**Tuning the volume per atom of W2Te3Se (P3m1) by varying the pressure**

The aim was a volume per atom of 21.3 Å³ for W2Te3Se (P3m1), within 0.1 Å³, by varying the pressure. Calculations used PBE+D3(BJ)-ATM in the unnamed code. Only 0, 2, 4 and 6 GPa are available as settings for the runs.

We started at 0 GPa. This gives 23.4 Å³. The current result is too high. Because pressure lowers the volume per atom, the search moved to 2 GPa, which gave 22.5 Å³. A straight line through the last two runs points to about 4.7 GPa. The run at 4 GPa, the nearest setting, gives 21.9 Å³. The linear estimate is 6.0 GPa. The nearest setting we can use is 6 GPa. It gives 21.3 Å³. This is within the tolerance, and the search ends.